The Young's modulus of crystals of space group Pm-3m that contain sulfur: a search for a target value

Out of 14 crystals of space group Pm-3m that contain sulfur, we look for a crystal whose Young's modulus comes to 88 GPa, allowing 3 GPa. Its Young's modulus is computed candidate by candidate with PBEsol in VASP. The mean nearest-neighbour distance of every candidate is already known from earlier calculations, as the following table shows.

\begin{tabular}{lr}
\hline
candidate & mean nearest-neighbour distance (Å) \\
\hline
Ba3CaS4 & 3.100 \\
Ca4Se3S & 2.910 \\
Sr4Te3S & 3.241 \\
Mg3ZnS4 & 2.570 \\
Mg3ZnSeS3 & 2.606 \\
Sr3PbS4 & 2.978 \\
SrPb3S4 & 2.959 \\
Ba4SO3 & 2.885 \\
Sc4SN3 & 2.332 \\
Mg4TeS3 & 2.700 \\
CaSn3S4 & 2.862 \\
Ca4SO3 & 2.530 \\
Y4PS3 & 2.747 \\
Li8SeS3 & 2.471 \\
\hline
\end{tabular}

The choice of candidates is guided by what earlier results show for crystals of space group Pm-3m that contain sulfur, namely that those with a larger mean nearest-neighbour distance mostly have a lower Young's modulus. Our first calculation is for Ca4SO3, and it returns a Young's modulus of 153 GPa. That result is too high, so a crystal with a larger mean nearest-neighbour distance comes next: Y4PS3, whose mean nearest-neighbour distance is 2.747 Å. It gives 149 GPa. Being above the target, the result points toward a larger mean nearest-neighbour distance, so we calculate Sr3PbS4 (2.978 Å) and find 82 GPa. A linear estimate from the last two results places the target at a mean nearest-neighbour distance of roughly 2.957 Å. Among those left, SrPb3S4, with 2.959 Å, is nearest, and its result is 80 GPa. With SrPb3S4, the value moved away from the target rather than toward it. This shows that the mean nearest-neighbour distance is not the only factor, and the search goes on. Because the last value is too low, the next candidate should have a smaller mean nearest-neighbour distance. Ca4Se3S, at 2.910 Å, is chosen and yields 89 GPa. The calculation for Ca4Se3S gives 89 GPa, which meets the target of 88 GPa. In total, five runs were needed.